The mean nearest-neighbour distance of Zr3As4 (I-43d) depends on the strain along [001] under uniaxial stress. We look for the setting that gives 2.7612 Å, within 0.0010 Å. Each run uses SevenNet-0 in SevenNet 0.13.0. We can run the calculation only at -2.4, -1.6, -0.8 and 0 %.

We begin with 0 %. This gives 2.7713 Å.

Our current result is too high. Because stretching a crystal usually moves its atoms apart, we choose -0.8 % next. That run gives 2.7611 Å.

This lies within the tolerance of the target, so the search ends.

An interpolation gives about -0.792 % for exactly 2.7612 Å.